**Pressure as a means of setting the density of states near the Fermi level of Si2Ge2SnC (P3m1)**

The aim is to identify the pressure for which Si2Ge2SnC (P3m1) exhibits a density of states near the Fermi level of 0.276 states/eV per atom within 0.002 states/eV per atom. The calculations employ rev-vdW-DF2 as implemented in VASP 6.6.1. The set of settings at which runs were possible comprises 0, 2, 4 and 8 GPa and no others.

At 0 GPa, the first result is 0.271 states/eV per atom.

A result that is too low at the outermost setting leaves only one direction open. The subsequent run therefore used 2 GPa, for which the value was 0.275 states/eV per atom.

With this result inside the tolerance, the search is complete after two runs in total.